## Which pressure gives Ga8Se7S (P3m1) the right density

So, for Ga8Se7S (P3m1): which pressure brings its density to 5.060 g/cm³, to within 0.010 g/cm³? We'll work it out with PBE+D3(BJ), using GPAW 26.7.0. The runs are limited to 0, 0.5, 1 and 1.5 GPa, with nothing in between.

The first run, at 0.5 GPa, gives 4.985 g/cm³.

The value so far is too low, and we know that pressure raises the density. That points us to 1 GPa, which gives 5.056 g/cm³. This is close enough to 5.060 g/cm³, within the tolerance, so the search is done after two runs.